# Determination of the biaxial strain in the (001) plane at which CaZnO2 (P-4m2) attains a specified volume per atom

At which biaxial strain in the (001) plane does the volume per atom of CaZnO2 (P-4m2) come to 13.00 Å³, to within 0.01 Å³? This is answered here by PBEsol calculations using the unnamed plane-wave code. The available settings are restricted to -1.5, -0.75, 0, +0.75 and +1.5 %.

The initial run is carried out at 0 % and gives 12.90 Å³.

As the result is too low and a single run does not indicate the direction, a second calculation is performed at -0.75 %, yielding 13.00 Å³. The result agrees with the target, 13.00 Å³, to within the tolerance. The search is therefore stopped.